Search for the biaxial strain in its plane that gives GaS (single layer) a target electron affinity

At which biaxial strain in its plane does GaS (single layer) have an electron affinity of 3.324 eV? A deviation of up to 0.040 eV is accepted. The search uses HSE06@PBE calculations run in GPAW 26.7.0. The calculations used structures relaxed earlier with PBE. No runs can be made at settings other than -1.2, 0, +1.2 and +2.4 %.

Run 1: 0 %. Result: 3.593 eV. This is above the target. A second point is needed to see the trend. It is taken at +2.4 % and gives 4.070 eV. The last two results define a straight line. It meets the target near -1.4 %. The next run is at -1.2 %, the nearest available setting, and gives 3.346 eV. The tolerance is met. The search concludes with three runs in total.

Below, the runs are listed in the order in which they were carried out.

\begin{tabular}{lr}
\hline
strain (\%) & electron affinity (eV) \\
\hline
0 & 3.593 \\
2.4 & 4.070 \\
-1.2 & 3.346 \\
\hline
\end{tabular}